The aim is to identify, among 13 films with (0001) faces, a crystal whose work function is 4.820 eV within 0.070 eV. Candidates are calculated sequentially with PBEsol, using Quantum ESPRESSO 7.5.

The mean nearest-neighbour distance of each candidate is known from earlier calculations and is listed below.

| candidate | crystal structure | film | mean nearest-neighbour distance (Å) |
|---|---|---|---|
| Rh(0001) | – | 9 Å, Rh at the surface | 2.643 |
| LaY(0001) | – | 11 Å, La at the surface | 3.504 |
| Co3Ru(0001) | P6_3/mmc | 6.0 Å | 2.427 |
| Zr3CN(0001) | R-3 | 21.1 Å | 2.225 |
| WPb2(0001) | P6_222 | 5.0 Å | 2.793 |
| B(0001) | R-3m | 12.5 Å | 1.717 |
| Ni3Sn(0001) | P6_3/mmc | 4.2 Å | 2.470 |
| Co3Si(0001) | P6_3/mmc | 5.9 Å | 2.411 |
| AlP(0001) | R-3m | 19.7 Å | 2.319 |
| Sc(0001) | hcp | 10.2 Å | 3.110 |
| LiSc(0001) | – | 10 Å, Sc at the surface | 3.053 |
| Pd2Rh3(0001) | – | 11 Å, Pd at the surface | 2.666 |
| NbSi2(0001) | P6_422 | 11.0 Å | 2.572 |

Within films with (0001) faces, earlier results associate a larger mean nearest-neighbour distance mostly with a smaller work function, which guides the choice.

The first calculation, for AlP(0001), gives 4.647 eV. This is below the target, so a crystal with a smaller mean nearest-neighbour distance is taken next: Zr3CN(0001), with a mean nearest-neighbour distance of 2.225 Å. It gives 4.665 eV. With the value too low, the next choice is B(0001), whose mean nearest-neighbour distance of 1.717 Å is smaller. The calculation gives 4.809 eV. This meets the target within the tolerance, and the crystal sought is thus identified.